# Search among crystals that contain tantalum for a chosen maximum zone-centre phonon frequency without LO shift

Question: which of 12 crystals that contain tantalum has a maximum zone-centre phonon frequency without LO shift of 643.9 cm⁻¹, within 20.0 cm⁻¹? Method: PBE in the unnamed plane-wave code, one candidate per run.

Known values of mean atomic mass for the candidates:

```
candidate               mean atomic mass (u)
TaZn2 (cubic Laves)                    103.9
Li2Ta2PbO7 (I4/mmm)                     57.9
Ta2O5 (C2/m)                            63.1
TaC (P6_3/mmc)                          96.5
CsLiTa2O6 (Fm-3m)                       59.8
Sr4TaNbAl2O12 (I4/mmm)                  43.5
YTaO4 (P-4m2)                           55.6
TiTaN2 (Imm2)                           64.2
TaNbC2 (P4/mmm)                         74.5
TaNb3AsP3 (Cm)                          78.4
TaPbS2 (P6_3/mmc)                      113.1
TaC (rock salt)                         96.5
```

The choice is guided by earlier results for crystals that contain tantalum. In these, a higher mean atomic mass mostly comes with a lower maximum zone-centre phonon frequency without LO shift. Starting with TaC (rock salt) gives 540.2 cm⁻¹. The result is below the target. The next candidate should have a lower mean atomic mass. TaNb3AsP3, at 78.4 u, gives 388.2 cm⁻¹. TaNb3AsP3 did not behave as the rule of thumb expects. Its result went further from the target. So the mean atomic mass alone does not decide. Since we are below the target, the next candidate should have a lower mean atomic mass. We choose YTaO4, whose mean atomic mass is 55.6 u, and get 640.8 cm⁻¹. That is close enough to 643.9 cm⁻¹. This crystal is the one looked for.